This page records a search among 9 films that contain mercury for an electron affinity of 4.31 eV, with a tolerance of 0.03 eV. Each candidate is calculated in turn with HSE06 in VASP. The geometries used here come from an earlier relaxation with r2SCAN. We already have the band gaps of all the candidates from earlier work:

```
candidate	crystal structure	film	band gap (eV)
ZnHgS2(10-10)	P6_3mc	3.4 Å	2.361
CdHg2Te2Se(11-20)	P3m1	9.2 Å	1.539
ZnHgTeSe(11-20)	P3m1	4.3 Å	2.882
MgHg2Te2S(11-20)	P3m1	6.7 Å	1.841
Cd2HgTe2Se(11-20)	P3m1	6.8 Å	1.817
HgTe(110)	zinc blende	11.5 Å	0.963
Hg5TeSe4(100)	I-4m2	4.4 Å	1.746
ZnHg4Te5(11-20)	R3m	4.5 Å	2.102
ZnHgSeS(11-20)	R3m	8.1 Å	2.092
```

For films that contain mercury, previous results suggest that the electron affinity is usually smaller when the band gap is larger. This steers the search. For Hg5TeSe4(100), the first candidate, the calculated electron affinity is 3.91 eV. Since the value is too low, a crystal with a smaller band gap comes next. That is HgTe(110), at 0.963 eV, and it yields 4.32 eV. That makes this the crystal we were after, and the search is complete.